Which of 12 films with (11-20) faces that contain sulfur has an electron affinity of 3.947 eV, within 0.090 eV? Calculations with optB86b-vdW in VASP are run for one candidate at a time. All calculations start from structures that had been relaxed with PBEsol. Earlier calculations give the band gap of each candidate. The values are listed below.

| candidate | crystal structure | film | band gap (eV) |
|---|---|---|---|
| Zn7Al7Sb2P5S7(11-20) | – | 13 Å, Sb at the surface | 1.5 |
| MgCd2S3(11-20) | P3m1 | 6.1 Å | 2.1 |
| Ba2SO(11-20) | R-3m | 8.3 Å | 2.0 |
| Zn7Al7P5S7N2(11-20) | – | 13 Å, N at the surface | 1.7 |
| Ge2TeS(11-20) | R3m | 6.0 Å | 0.5 |
| Sn2SeS(11-20) | R-3m | 8.3 Å | 0.8 |
| ZnAlPS(11-20) | – | 13 Å, P at the surface | 1.8 |
| Cd2SeS(11-20) | P3m1 | 8.4 Å | 1.7 |
| CdPbSeS(11-20) | R3m | 4.1 Å | 1.8 |
| ZnCdSeS(11-20) | R3m | 12.0 Å | 1.4 |
| Zn7Al7As2P5S7(11-20) | – | 13 Å, As at the surface | 1.8 |
| BaCaS2(11-20) | R-3m | 8.5 Å | 2.2 |

Earlier results for films with (11-20) faces that contain sulfur show that the band gap and the electron affinity mostly move in opposite directions. This trend guides the choice of candidates.

1. The calculation begins with Ge2TeS(11-20) and yields 4.327 eV.
2. Since the result is too high, a candidate with a larger band gap is chosen. Sn2SeS(11-20) has a band gap of 0.8 eV and gives 3.927 eV.

It meets the target of 3.947 eV within the tolerance. The search ends after two runs.